We have 13 crystals with the zinc-blende structure. We look for one with a lattice parameter a of 4.7110 Å, within 0.1000 Å. Each candidate is calculated separately with WC, using SIESTA 5.4.2.

Each candidate comes with a known mean atomic mass, shown in the table.

\begin{tabular}{lr}
\hline
candidate & mean atomic mass (u) \\
\hline
HgSe & 139.8 \\
BN & 12.4 \\
GaBi & 139.4 \\
CdSe & 95.7 \\
SiC & 20.0 \\
BeO & 12.5 \\
GaSb & 95.7 \\
ScN & 29.5 \\
InBi & 161.9 \\
AlN & 20.5 \\
AlSb & 74.4 \\
InAs & 94.9 \\
BSb & 66.3 \\
\hline
\end{tabular}

What do earlier results tell us? For crystals with the zinc-blende structure, the lattice parameter a is mostly larger when the mean atomic mass is higher. We pick candidates with this in mind.

Start with InBi. Its lattice parameter a is 6.7530 Å. The value is above the target. The next candidate should have a lower mean atomic mass. We take BSb, whose mean atomic mass is 66.3 u. The result is 5.2642 Å. Fit a straight line to the last two results. The target then lies at a mean atomic mass of roughly 30.8 u. So we take ScN, whose mean atomic mass is 29.5 u. It gives 4.8529 Å. The last two results define a straight line. On it, the target falls at a mean atomic mass of about 16.8 u. SiC comes closest, with 20.0 u, and gives 4.3824 Å. A linear estimate from the last two results gives a mean atomic mass of about 26.6 u. Among the crystals left, AlN is nearest, at 20.5 u. There we get 4.3878 Å. The results so far and the search rule place the wanted mean atomic mass between 20.5 u and 29.5 u. None of the untried candidates has a mean atomic mass in that range. The closest result was that of ScN, at 4.8529 Å. The search ends here after five runs.